Candidate search for a given mean nearest-neighbour distance among crystals that contain strontium

Search among 10 crystals that contain strontium for a mean nearest-neighbour distance of 2.809 Å, within 0.040 Å. Method: PET-OMAD-S in UPET 0.3.1, one candidate per run.

Known mean atomic mass for all candidates:

| candidate | mean atomic mass (u) |
|---|---|
| SrAl2SnO6 (P4/mmm) | 36 |
| SrHg4S5 (R-3m) | 105 |
| BaSrHfSnO6 (Pmmm) | 62 |
| Sr3CaS4 (Pm-3m) | 54 |
| SrTe2C2N2 (C2/c) | 56 |
| Sr2CaSbN (P4/mmm) | 70 |
| SrPtAs (P6_3/mmc) | 119 |
| Sr2NbBiO6 (P4/mmm) | 57 |
| BaSrAu10 (P6/mmm) | 183 |
| SrCaOsH6 (F-43m) | 36 |

Earlier results for crystals that contain strontium show that those with a higher mean atomic mass mostly have a larger mean nearest-neighbour distance. This guides the choice of candidates. Starting with SrAl2SnO6, the calculation gives 1.990 Å. Below target. SrPtAs, whose mean atomic mass is higher at 119 u, gives 2.739 Å. That is too low. Next comes a crystal with a higher mean atomic mass: BaSrAu10, at 183 u. It gives 2.870 Å. In total, three runs were made. The wanted mean atomic mass was expected between 119 u and 183 u, judging by the results and the rule that directed the search. The untried candidates all lie outside this range. The closest result belongs to BaSrAu10: 2.870 Å.